Finding the biaxial strain in the (111) plane at which BaS (rock salt) reaches a target density

For BaS (rock salt), the biaxial strain in the (111) plane is varied until the density comes to 4.28 g/cm³, within 0.01 g/cm³. The calculations use PBE in VASP. Calculations are limited to -1.5, -0.75, 0, +0.75 and +1.5 %.

The first run, at 0 %, gives 4.24 g/cm³.

The result so far is too low, and stretching a crystal usually lowers its density. This points to -0.75 %. Result: 4.28 g/cm³. This matches the target within tolerance. Two runs in total.